The task is to find the strain along [001] under uniaxial stress at which the density of MnFeNi4Pt2 (C2/m) reaches 12.01 g/cm³, within 0.01 g/cm³. Each run is a PBE calculation in Quantum ESPRESSO 7.5. Runs are available only at the following settings: 0, +0.75, +1.5 and +2.25 %.

The first run, at 0 %, gives 12.05 g/cm³. The current value is too high. Since stretching a crystal usually lowers its density, the next run uses +1.5 %, which gives 11.97 g/cm³. From the last two runs, a linear estimate places the target at about +0.75 %. At +0.75 %, the nearest setting available, the result is 12.01 g/cm³. With this result inside the tolerance, the workflow finishes after three runs.